**Screening crystals of space group P3m1 for a target lattice parameter a**

Which of 14 crystals of space group P3m1 has a lattice parameter a of 3.74 Å, within 0.04 Å? The candidates were calculated one at a time with r2SCAN+D4 in the unnamed plane-wave code to answer this. For every candidate, the table below gives the mean atomic mass, which was known beforehand.

```
candidate	mean atomic mass (u)
Al6AsPN4	27.0
GaInSeS	73.9
GaCuO2	41.3
Ga3InTe4	104.3
Li2Ga2Se3S	52.8
MgZn4CdSe6	72.7
Zn3In2S6	56.2
In2AsP	83.9
Ga5InSb6	99.5
MgHg3S4	94.3
AlSb2AsP2	67.9
BeCd5Te4Se2	103.3
Mg3Zn2CdSe6	65.8
Ga4Se3S	68.5
```

For crystals of space group P3m1, previous results indicate that the lattice parameter a is mostly larger when the mean atomic mass is higher, and the search made use of this. BeCd5Te4Se2 is taken first, and its lattice parameter a comes to 4.40 Å. The value is too high, which points to a crystal with a lower mean atomic mass, and Zn3In2S6, whose mean atomic mass is 56.2 u, yields 3.86 Å. A linear estimate from the two latest results places the target near a mean atomic mass of 45.7 u, so GaCuO2, whose mean atomic mass of 41.3 u is the closest among those remaining, is next. It gives 3.15 Å. A linear estimate based on the last two results suggests a mean atomic mass of about 53.7 u. The nearest remaining candidate is Li2Ga2Se3S, at 52.8 u, with a result of 3.72 Å. The value is close enough to 3.74 Å to identify this crystal as the one sought, after four runs.